The target is a c-axis product of resistivity and mean free path of 17.8 ×10⁻¹⁶ Ω m², within 0.5 ×10⁻¹⁶ Ω m². There are 10 crystals that contain palladium to choose from. Each is calculated in turn with PBEsol in VASP 6.6.1. Earlier calculations give the volume per atom of each candidate. The table lists these values.

| candidate | structure | volume per atom (Å³) |
|---|---|---|
| MgPd3 | I4/mmm | 15.0 |
| AuPd2Sn | P3m1 | 17.4 |
| Pd2SiGe | P4/mmm | 14.8 |
| Pd3Pt | P-6m2 | 14.7 |
| BaPd2Bi2 | P4/mmm | 26.6 |
| Ni3PdSiGe | P3m1 | 11.8 |
| InPd5 | R32 | 15.3 |
| PdPtSn2 | P-3m1 | 19.9 |
| InPd5 | P-62m | 15.3 |
| Co4Pd | I4/mmm | 11.3 |

For crystals that contain palladium, earlier results link the volume per atom and the c-axis product of resistivity and mean free path. A larger volume per atom mostly means a larger c-axis product of resistivity and mean free path. The choice of candidates follows this rule.

For AuPd2Sn, the first candidate, the calculated c-axis product of resistivity and mean free path is 16.4 ×10⁻¹⁶ Ω m².

The value falls short of the target. PdPtSn2, whose volume per atom is larger at 19.9 Å³, is calculated next. It gives 18.2 ×10⁻¹⁶ Ω m².

This crystal meets the target. The search took two runs.